The question is at which biaxial strain in the (001) plane the band gap of InI3 (P2_1/c) reaches 2.97 eV, within 0.01 eV. We answer it with HSE06@PBE calculations in GPAW. Before these calculations, the crystal structures had already been relaxed with r2SCAN+D3(BJ). We can only run the calculation at a fixed set of settings, namely -3, -1.5, 0, +1.5 and +3 %.

Our first setting is -1.5 %, and it gives 3.01 eV. That's too high, but one run doesn't tell us which way to go, so we try +1.5 % next. It gives 3.06 eV. A straight line through the last two results hits the target at roughly -3.9 %. The nearest setting to that is -3 %, which gives 2.96 eV. This is close enough to the target of 2.97 eV, and we can stop.

The table below gathers the runs we just walked through, listed in the order they were done.

| strain (%) | band gap (eV) |
|---|---|
| -1.5 | 3.01 |
| 1.5 | 3.06 |
| -3 | 2.96 |